Our aim is to tune the pressure until the lattice parameter a of Ru (hcp) equals 2.6832 Å within 0.0010 Å, with every step computed using r2SCAN in the unnamed plane-wave code. In answering it, we can draw only on calculations at 0, 2.5, 5, 7.5 and 10 GPa, the settings at which runs are possible.

The first run, at 0 GPa, gives 2.7026 Å. The result up to this point is too high. It is known that pressure usually shortens the lattice parameters, so the setting has to be shifted accordingly, and with 2.5 GPa the calculation gives 2.6957 Å.

A straight line through the last two runs reaches the target at about 7.0 GPa. The nearest available setting is 7.5 GPa, and there the result is 2.6827 Å. This lies within the tolerance of the target, so the search ends here.